An effective electron mass of 0.25 mₑ, to within 0.02 mₑ, is the aim of a search among 11 crystals that contain hafnium. Candidates are calculated one at a time with vdW-DF-C09 in SIESTA 5.4.2. Structures relaxed previously with r2SCAN were used for these calculations. The table below lists the band gap of the candidates as known from earlier calculations.

| candidate | structure | band gap (eV) |
|---|---|---|
| ZrHf3O8 | P-4m2 | 4.296 |
| Mg3Hf2O7 | Cmc2_1 | 4.523 |
| Ba2HfTiO6 | P4/mmm | 2.299 |
| Hf3N4 | Fd-3m | 0.784 |
| Zr3HfO8 | Pmmm | 3.424 |
| HfSn3O8 | Pmmm | 1.413 |
| Hf2GeN4 | Imma | 0.827 |
| HfGe2N4 | spinel | 2.317 |
| HfPbO3 | Amm2 | 2.600 |
| BaCaHf2O6 | Amm2 | 3.616 |
| ZrHfPb2O6 | Amm2 | 2.604 |

Earlier results for crystals that contain hafnium indicate that a larger band gap mostly comes with a larger effective electron mass, and the candidates are chosen with this in mind. The search starts with Zr3HfO8, giving 0.77 mₑ. This is too high, so a crystal with a smaller band gap is taken next: Hf3N4, with 0.784 eV. It gives 0.24 mₑ. This crystal is therefore the one sought, and the search is ended.